The runs below search for the share of Zn replaced by Cu that gives ZnS (zinc blende) a lattice parameter a of 5.389 Å, allowing 0.003 Å either way. They were done with r2SCAN in the unnamed plane-wave code. Calculations exist at 0, 6.25, 12.5 and 25 %. Settings in between were not run.

A first run is made at 6.25 %. It gives 5.375 Å. That is too low, but one result alone does not tell which way to move. So the next run is at 25 %, which gives 5.337 Å.

That moved away from the target. The search therefore turns to 0 %, on the other side, which gives 5.389 Å. The result is within the tolerance, so the search stops here.